**Finding a crystal with a chosen effective hole mass among crystals of space group P2/m that contain nitrogen**

Our task is to find, among 14 crystals of space group P2/m that contain nitrogen, a crystal whose effective hole mass is 0.36 mₑ, within 0.01 mₑ. We use r2SCAN in VASP and calculate one candidate after another. The crystal structures themselves come from an earlier relaxation with PBEsol, a separate method. Each candidate's band gap is known from earlier calculations, as shown in this table:

| candidate | band gap (eV) |
|---|---|
| Sc2InBN4 | 0.7 |
| Sc5InN6 | 0.9 |
| Y6ScGaN8 | 0.7 |
| YScN2 | 0.4 |
| Y5InN6 | 1.1 |
| Li4LaNbN4 | 1.2 |
| YAl2GaN4 | 1.3 |
| Al5InN6 | 4.2 |
| YAl2InN4 | 2.0 |
| ScAlN2 | 1.1 |
| Li4YNbN4 | 1.2 |
| Sc3Ga2InN6 | 1.7 |
| YSc2AlN4 | 0.7 |
| Y2ScInN4 | 1.2 |

Earlier results tell us something useful about crystals of space group P2/m that contain nitrogen: when the band gap is larger, the effective hole mass is mostly larger as well. This guides which candidate we pick.

Our first candidate, Sc3Ga2InN6, gives 0.60 mₑ.

We are above the target, which points to a smaller band gap. The next candidate is YScN2, with a band gap of 0.4 eV, and it gives 0.36 mₑ.

We have found our crystal, so the search is finished.